Screening crystals that contain indium by volume per atom

We have 11 crystals that contain indium. We want one whose volume per atom is 9.5 Å³, give or take 0.8 Å³. Candidates are calculated one by one with SevenNet-0+D3(BJ) in SevenNet.

For each candidate we already have the mean atomic mass:

```
candidate           mean atomic mass (u)
AlGa3In2Sb6 (P3m1)                   100
ScAl2InO6 (P2_1/c)                    31
InTe (P6_3/mmc)                      121
ScAlIn2O6 (Cm)                        40
YAlInN3 (I4mm)                        45
In3BiO6 (R3)                          65
AlInO3 (P6_3/mmc)                     38
Ga3InSe2S2 (Pm)                       68
GaInS2 (R3m)                          62
ScAl6InN8 (R-3m)                      27
SrInAs (P3m1)                         92
```

Earlier results for crystals that contain indium show a pattern. Those with a higher mean atomic mass mostly have a larger volume per atom. This guides our choice.

Start with Ga3InSe2S2. The calculated volume per atom is 24.6 Å³.

This is above the target. Next comes ScAl6InN8, whose mean atomic mass is lower: 27 u. It gives 9.1 Å³.

This crystal meets the target of 9.5 Å³. The search is complete.